### A target density of states near the Fermi level among crystals of space group R3m that contain arsenic

The task: find one of 11 crystals of space group R3m that contain arsenic whose density of states near the Fermi level is 0.304 states/eV per atom, within 0.030 states/eV per atom. We calculate candidates one by one with PBE in VASP 6.6.1. The crystal structures come from an earlier relaxation with PBEsol.

The mean atomic mass needs no new calculation. The table shows it for each candidate.

```
candidate   mean atomic mass (u)
CdSiAs2                       73
RuSnAs2                       92
In4BSb3As2                    99
InBAsN                        54
GaInAsN                       68
CdGeAsP                       73
RuPbAs2                      115
HgRuAs2                      113
AlInAsN                       58
InBSbAs                       81
CdRuAs2                       91
```

Earlier data on crystals of space group R3m that contain arsenic show a trend. Those with a higher mean atomic mass mostly also have a higher density of states near the Fermi level. We let this trend guide the search.

The search begins with InBAsN, at a density of states near the Fermi level of 0.035 states/eV per atom. The result lies below the target. The next candidate needs a higher mean atomic mass. We take CdSiAs2 (73 u) and get 0.290 states/eV per atom. That matches the target of 0.304 states/eV per atom, and we stop here after two runs.